**A screen of films that contain sodium for a chosen ionisation energy**

To find which of 8 films that contain sodium reaches an ionisation energy of 5.99 eV within 0.08 eV, the candidates are calculated in turn with HSEsol in VASP 6.6.1. The calculations start from structures that were relaxed earlier with PBEsol. For each candidate, the band gap is already known from previous calculations and is listed below.

\begin{tabular}{lrrr}
\hline
candidate & crystal structure & film & band gap (eV) \\
\hline
NaZnP(100) & P4/nmm & 12.0 Å & 1.47 \\
NaAgH2F4(010) & C2/m & 8.8 Å & 4.67 \\
Na2HCl(11-20) & – & 7 Å, Cl at the surface & 4.24 \\
NaLi9O5(311) & – & 14 Å, Na at the surface & 2.47 \\
NaBeAs(11-20) & P6\_3/mmc & 5.7 Å & 1.93 \\
Na4H2ClF(11-20) & – & 7 Å, F at the surface & 3.68 \\
NaLiH4N2(010) & Fdd2 & 10.5 Å & 3.57 \\
NaI(110) & rock salt & 6.8 Å & 3.93 \\
\hline
\end{tabular}

Among films that contain sodium, a larger band gap has mostly gone with a higher ionisation energy in earlier results. This trend guides the choice of candidates.

The first crystal to be calculated is Na4H2ClF(11-20), and the result is 4.68 eV. Because the value is too low, the search turns to NaAgH2F4(010), which has a larger band gap (4.67 eV). The calculation gives 7.22 eV. From the last two points, a straight line predicts a band gap of roughly 4.19 eV. The nearest remaining crystal is Na2HCl(11-20), with 4.24 eV. It yields 5.54 eV. The search ends here without a match. Judging by the results so far and the rule that guided the search, the wanted crystal should have a band gap between 4.24 eV and 4.67 eV, yet none of the untried candidates falls in that range. The closest result came from Na2HCl(11-20), at 5.54 eV.